## Search of crystals that contain barium for a wanted bulk modulus

A crystal with a bulk modulus of 32.05 GPa, within 5.00 GPa, was sought among 10 crystals that contain barium. The bulk modulus was calculated for one candidate after another with PBEsol in VASP 6.6.1.

From earlier calculations, the following values of volume per atom are available for the candidates:

| candidate | structure | volume per atom (Å³) |
|---|---|---|
| Ba2HfO4 | I4/mmm | 16.5 |
| BaLi2Ta2O7 | I4/mmm | 12.0 |
| BaSrCu4O4 | I-4m2 | 15.4 |
| BaPbO3 | cubic perovskite | 15.8 |
| Ba2BiPO6 | Fm-3m | 13.4 |
| BaZr2PbO6 | P4/mmm | 14.4 |
| BaSr2O3 | P-3m1 | 18.1 |
| BaPCl | Cc | 29.5 |
| BaNa2S2 | P-3m1 | 26.4 |
| Ba3ZrPb2O9 | P-3m1 | 15.4 |

Earlier results for crystals that contain barium show that those with a larger volume per atom mostly have a lower bulk modulus, and this was used to guide the choice of candidates.

First, BaZr2PbO6 was calculated, with a result of 166.26 GPa. To bring the result down, BaPCl was taken next, as its volume per atom of 29.5 Å³ is larger. It gave 34.30 GPa. A value of 34.30 GPa was obtained for BaPCl, which meets the target of 32.05 GPa. Two runs were needed in all.